## Searching crystals that contain aluminium for a target formation energy

Which of 11 crystals that contain aluminium has a formation energy of −0.1766 eV/atom, within 0.0100 eV/atom? We calculate the formation energy with AM05 in ABINIT, one candidate at a time. Each candidate already has a calculated mean nearest-neighbour distance. The values are these:

<table>
<tr><th>candidate</th><th>mean nearest-neighbour distance (Å)</th></tr>
<tr><td>Al3AsP2 (Imm2)</td><td>2.386</td></tr>
<tr><td>TiAl (P4/mmm)</td><td>2.797</td></tr>
<tr><td>NbAl (WC type)</td><td>2.849</td></tr>
<tr><td>TiAl (R-3m)</td><td>2.845</td></tr>
<tr><td>TiAl (CsCl type)</td><td>2.736</td></tr>
<tr><td>Al5As2P3 (I-4m2)</td><td>2.403</td></tr>
<tr><td>TaAl (WC type)</td><td>2.843</td></tr>
<tr><td>TiAl (WC type)</td><td>2.830</td></tr>
<tr><td>Al5Mo (P6_322)</td><td>2.737</td></tr>
<tr><td>NbAl5 (P6_322)</td><td>2.787</td></tr>
<tr><td>AlW (WC type)</td><td>2.744</td></tr>
</table>

In crystals that contain aluminium, a larger mean nearest-neighbour distance usually comes with a higher formation energy, according to earlier results. The search relies on this.

The search begins with TiAl (P4/mmm), whose formation energy is −0.4146 eV/atom.

That is too low, so the next candidate has a larger mean nearest-neighbour distance: NbAl, at 2.849 Å. It gives −0.1771 eV/atom.

The value falls within the tolerance, which makes this the crystal the search looks for.